The task: find which of 11 crystals of space group R3m that contain tellurium reaches a volume per atom of 32.0 Å³, within 0.5 Å³, calculating one candidate at a time with rev-vdW-DF2 in VASP. The table lists the known mean atomic mass of every candidate.

```
candidate     mean atomic mass (u)
BeGeTeC                         55
Ge4SnTe4S                       95
Sc2Ge3Te4Se2                    89
GeBi2Te3S                      129
Bi3SbTe6                       151
BiSb3Te4Se2                    124
Ga3SbTe6                       110
FeBiSbTe4                      128
ZrPbTe3                        136
NiPt3Te4                       144
SnPb2Sb2Te6                    140
```

Earlier results for crystals of space group R3m that contain tellurium show that those with a higher mean atomic mass mostly have a larger volume per atom. This guides the choice.

Calculated first, FeBiSbTe4 gives 29.8 Å³. The value is too low, so SnPb2Sb2Te6 is tried next for its higher mean atomic mass of 140 u. It gives 33.7 Å³. The last two results, joined by a straight line, suggest a mean atomic mass of about 135 u. Among the rest, ZrPbTe3 (136 u) is nearest. It gives 32.2 Å³. Being close enough to 32.0 Å³, this crystal ends the search.